Picking one of the crystals of space group Cm that contain sulfur by its formation energy

Using SevenNet-l3i5+D3(BJ) in SevenNet, the formation energy of 13 crystals of space group Cm that contain sulfur is calculated one at a time until one comes to -0.658 eV/atom, within 0.020 eV/atom. Earlier calculations give the mean nearest-neighbour distance for every candidate, as follows:

```
candidate	mean nearest-neighbour distance (Å)
MgCd2HgS4	2.49
Ga6SeS5	2.35
W3MoSe2S6	2.42
Mo4Te3SeS4	2.50
In6TeSe4S	2.68
In6Te4SeS	2.76
HfSn2Se4S2	2.62
BiSb2AsTe4S2	2.74
In6TeSe2S3	2.61
Hg3BiSbS2Cl8	2.56
In4TeSeS2	2.59
WMo2Se3S3	2.45
In6Te3Se2S	2.73
```

The choice was guided by earlier results for crystals of space group Cm that contain sulfur, where those with a larger mean nearest-neighbour distance mostly had a higher formation energy.

First came BiSb2AsTe4S2. Its formation energy came out at -0.176 eV/atom. The result lies above the target. The next candidate was WMo2Se3S3, with a smaller mean nearest-neighbour distance of 2.45 Å, and it gave -0.819 eV/atom. A linear estimate from the last two results points to a mean nearest-neighbour distance of about 2.52 Å. I took Mo4Te3SeS4, the nearest of those left with 2.50 Å, and got -0.653 eV/atom. Since that is close enough to -0.658 eV/atom, this crystal is the one the search was meant to find, and the search ends after three runs.